Control of the band gap of InCuCl4 (P2/m) by pressure

The aim was to find the pressure that brings the band gap of InCuCl4 (P2/m) to 0.299 eV, within 0.010 eV. The calculations used LDA in GPAW. The geometries come from an earlier relaxation with PBE+D3(BJ). Calculations are available only at 0, 2, 4 and 8 GPa.

At 0 GPa, the first calculation gave 0.223 eV. At the end of the range, the first run fell short of the target. This leaves only settings on one side as candidates. We therefore turn to 4 GPa. It gives 0.370 eV. Drawing a straight line through the last two results gives about 2.1 GPa for the target. The closest setting available, 2 GPa, gave 0.299 eV. This meets the tolerance. In total, the search required three runs.